This search runs through 8 crystals that contain silicon one at a time, calculating the extinction coefficient at 589 nm with rev-vdW-DF2 in VASP, until one gives 0.78 within 0.09. Each candidate has a band gap from earlier calculations. These are listed below.

```
candidate	structure	band gap (eV)
SiSbTe2S	P1	0.53
SiPb5O8	P-1	2.01
SiSbTe3	R-3	0.34
SiSbS3	R-3	0.84
SiS2	CdI2 type	1.32
SiSe2	CdI2 type	0.32
SiO2	CdI2 type	5.96
Si2Sb2TeS5	P1	0.87
```

The choice of the next candidate follows a trend from earlier results for crystals that contain silicon: where the band gap is larger, the extinction coefficient at 589 nm is mostly lower.

The calculation for SiPb5O8 comes first and yields 0.12. Too low. A crystal with a smaller band gap is chosen, SiSbS3 (0.84 eV), and gives 0.81. The search ends with this crystal.